Goal: a density of 4.19 g/cm³ (within 0.03 g/cm³) for CsPbBr3 (cubic perovskite), to be reached by adjusting the share of Pb replaced by Sn. All runs used r2SCAN in the unnamed plane-wave code. Settings available for the runs: 0, 33.3, 66.7 and 100 %. Nothing in between could be run.

A first calculation at 0 % gave 4.60 g/cm³. The result of the first run, made at an end of the range of settings, was too high. That left only the settings on one side. 66.7 % was tried next and gave 4.29 g/cm³. From a straight line through the last two points, the target lay at about 88 %. At 100 %, the nearest available setting, the result was 4.13 g/cm³. The search ended without a match. The target, 4.19 g/cm³, lay between the results for 66.7 % and 100 %, two neighbouring settings, yet both missed it by more than the tolerance. 100 % came closest at 4.13 g/cm³. Linear interpolation put the target at roughly 88 %.

The runs were as follows, in the order they were done.

```
share replaced (%),density (g/cm³)
0,4.60
66.7,4.29
100,4.13
```